Here is a search problem. Which of these 11 films with (110) faces that contain nitrogen has an ionisation energy of 4.41 eV to within 0.10 eV? We answer it with SIESTA at the PBE level, one candidate after another. The table below lists the band gap of each candidate, known from earlier calculations.

```
candidate        crystal structure                    film  band gap (eV)
LiAgSi4N6(110)                   –  9 Å, Ag at the surface            2.1
BN(110)                zinc blende                  11.5 Å            2.5
Ge2N2O(110)                   Imm2                   5.9 Å            1.4
ScN(110)                 rock salt                   9.6 Å            0.5
LiCuSi4N6(110)                   –  9 Å, Cu at the surface            2.5
ScBN2(110)                    C2/m                   7.8 Å            1.8
LaTaN2F2(110)               Cmc2_1                   7.5 Å            2.8
BeSiN2(110)                  I-42d                   8.6 Å            2.6
YScN2(110)                  P4/mmm                   7.1 Å            0.1
Sc2Al2InN5(110)               C2/m                  11.7 Å            0.7
AlN(110)                 rock salt                   8.6 Å            1.0
```

To choose the next candidate, we use a trend from earlier results for films with (110) faces that contain nitrogen: where the band gap is larger, the ionisation energy is mostly higher too. As a first try we take BeSiN2(110). The calculated ionisation energy is 6.23 eV. Too high a result points to a smaller band gap, and Ge2N2O(110), at 1.4 eV, is calculated next, yielding 6.32 eV. The value for Ge2N2O(110) went the wrong way. This shows that the band gap is only a rough guide. Since the result exceeds the target, the next candidate has a smaller band gap. This is YScN2(110) (0.1 eV), which gives 2.86 eV. A linear estimate from the last two results suggests a band gap of roughly 0.7 eV. We take Sc2Al2InN5(110), whose band gap of 0.7 eV is nearest, and get 3.21 eV. This is too low, so a crystal with a larger band gap is chosen next: AlN(110), with a band gap of 1.0 eV. It gives 4.45 eV. So AlN(110) is our answer, with 4.45 eV. We reached it in five runs.